# Choosing among crystals of three elements by their elastic constants C44

Among 9 crystals of three elements, we look for one with an elastic constant C44 within 3 GPa of 50 GPa. Calculations with MACE-MPA-0+D3(BJ) in MACE are run for one candidate at a time. Earlier calculations give the mean nearest-neighbour distance of each candidate, as listed in the table below.

| candidate | mean nearest-neighbour distance (Å) |
|---|---|
| Zn3CdO4 (P-43m) | 2.024 |
| LuAl3O6 (R3) | 1.901 |
| BaSnO3 (cubic perovskite) | 2.251 |
| GeSeS (P3m1) | 2.467 |
| MgTiO3 (R3c) | 1.893 |
| MgHgO2 (R-3m) | 2.027 |
| ScGa3O6 (R-3) | 1.952 |
| CsZnCl3 (cubic perovskite) | 2.704 |
| Bi4P2Se3 (P-3m1) | 2.862 |

In crystals of three elements, as earlier results show, the elastic constant C44 is mostly lower where the mean nearest-neighbour distance is larger. This points to which candidate to take.

1. The first candidate is MgTiO3, with an elastic constant C44 of 72 GPa.
2. Since the value is too high, we choose MgHgO2, whose mean nearest-neighbour distance is larger, at 2.027 Å. Its result is 5 GPa.
3. The linear estimate from the last two results is a mean nearest-neighbour distance of about 1.937 Å. Of the crystals left, ScGa3O6, at 1.952 Å, is nearest, and it gives 58 GPa.
4. A straight line through the last two results puts the target at a mean nearest-neighbour distance of about 1.963 Å. Among the remaining candidates, Zn3CdO4 comes nearest, with 2.024 Å, and gives 49 GPa.

This is the crystal we were looking for, so the search ends here.